For HfVO4 (Pc), the biaxial strain in the (001) plane is sought at which the mean nearest-neighbour distance equals 1.881 Å to within 0.001 Å. The calculations employ PBEsol and were run in VASP 6.6.1. Runs are possible at -3, -2, -1 and 0 % and at no other settings.

The initial run was made at 0 % and produced 1.897 Å. Because stretching a crystal usually moves its atoms apart, a value that is too high indicates which side of the range to pursue. The run at −1 % was chosen on that basis and yields 1.888 Å.

A straight line through the last two runs reaches the target at about −1.8 %. The nearest available setting is −2 %, which gave 1.881 Å. This lies within the tolerance of the target, and the search is concluded after three runs.

For reference, all runs reported so far are summarised in the table below, in order of execution.

| strain (%) | mean nearest-neighbour distance (Å) |
|---|---|
| 0 | 1.897 |
| −1 | 1.888 |
| −2 | 1.881 |